**Finding the share of Al replaced by Ga that gives AlP (zinc blende) the mean nearest-neighbour distance we want**

The question here is simple: which share of Al replaced by Ga gives AlP (zinc blende) a mean nearest-neighbour distance of 2.3541 Å, to within 0.0008 Å? We answer it step by step with PBEsol calculations in VASP. Each calculation has to use one of the settings listed here: 0, 25, 50, 75 and 100 %.

Starting at 75 %, we obtain 2.3576 Å. Too high, then. One run alone does not show the direction, so we also run at 50 %, which gives 2.3614 Å. A straight line through the last two runs reaches the target at about 98 %. The nearest setting available is 100 %, which gives 2.3538 Å. The result is close enough to the target value of 2.3541 Å, so no further runs are needed.